At what biaxial strain in the (010) plane does the band gap of WMo3S8 (Pmm2) reach 0.832 eV, within 0.009 eV? We answer this with calculations using PBE+D3(BJ) in VASP. Only the following settings are available for runs: -2, -1, 0, +1 and +2 %.

The run at 0 % comes first and gives 0.775 eV. The first value lies below the target. To learn which way to move, we add a run at +2 %, giving 0.652 eV. A straight line through the last two runs reaches the target at about -0.9 %. The nearest available setting is -1 %, which gives 0.802 eV. From a straight line through the last two points we estimate -1.6 %. The closest setting available is -2 %, giving 0.833 eV. The value falls within the tolerance, so no further runs are needed. In all, the search took four runs.